This section asks what strain along [001] under uniaxial stress brings the volume per atom of SnO2 (rutile) to 12.221 Å³. A tolerance of 0.010 Å³ applies, and the calculations use PBEsol in VASP. Calculations are available only at -3, -1.5, 0, +1.5 and +3 %.

The initial run is made at +3 % and gives 12.310 Å³. So far the value is too high. The relevant fact is that stretching a crystal usually gives it more volume. Accordingly, +1.5 % is tried next. Its result is 12.262 Å³. Fitting a straight line through the last two runs suggests about +0.2 %. At 0 %, the nearest available setting, the value is 12.214 Å³. This meets the target of 12.221 Å³ within the tolerance. Three runs were needed in total.